At what biaxial strain in the (001) plane does the density of LaYO3 (C2/m) reach 6.280 g/cm³, to within 0.010 g/cm³? This question is addressed here by calculations with r2SCAN in VASP. The set of settings at which calculations were possible is limited to -3, -2, -1 and 0 %.

The starting point is -3 %, for which the calculation returns 6.370 g/cm³.

At this stage the result is too high. It is known that stretching a crystal usually lowers its density, and the search therefore moves to -1 %. This setting gives 6.179 g/cm³.

Drawing a straight line through the two most recent results suggests about -2.1 %. The run is therefore made at -2 %, the nearest available setting, and yields 6.273 g/cm³.

With this result inside the tolerance, the search is complete after three runs.

All of the calculations mentioned in the preceding paragraphs are summarised below in chronological order.

```
strain (%)  density (g/cm³)
-3                    6.370
-1                    6.179
-2                    6.273
```